**Crystals of three elements: search for a crystal with the required minimum direct gap**

Calculations with MN12-SX in VASP were run one candidate at a time to find which of 11 crystals of three elements gives a minimum direct gap of 2.9 eV within 0.1 eV. The structures were not relaxed in these runs. They had been relaxed earlier with r2SCAN. The mean atomic mass was known for each candidate in advance:

```
candidate     structure  mean atomic mass (u)
TaZn2N3          Cmc2_1                 58.96
CdCN2              R-3m                 38.11
SrBi2S6           P-31m                 77.55
HfInAu     half-Heusler                163.43
VZn2N3           Cmc2_1                 37.29
SrBi2O6           P-31m                 66.84
AlPO4               I-4                 20.33
AlGaS2           I4/mcm                 40.21
LaAgO2             R-3m                 69.69
ZrInAu     half-Heusler                134.34
SrAl2C2           P-3m1                 33.12
```

Earlier results for crystals of three elements showed that those with a higher mean atomic mass mostly had a smaller minimum direct gap. This trend was used to choose the next candidate.

A first calculation for ZrInAu returned 1.1 eV. Too low. The next candidate, SrBi2S6, had a lower mean atomic mass (77.55 u) and gave 0.8 eV. For SrBi2S6, the value went the wrong way despite the mean atomic mass. Other factors evidently played a part, and the search went on. Since the value fell short of the target, AlPO4 was chosen for its lower mean atomic mass of 20.33 u. The result was 7.2 eV. The last two results, joined by a straight line, indicated a mean atomic mass of roughly 58.77 u. The next candidate was TaZn2N3 (58.96 u), giving 3.6 eV. A linear estimate from the last two results placed the target near a mean atomic mass of 66.47 u. The closest remaining candidate, SrBi2O6 at 66.84 u, returned 2.9 eV. The requirement was met, and no further crystals were examined.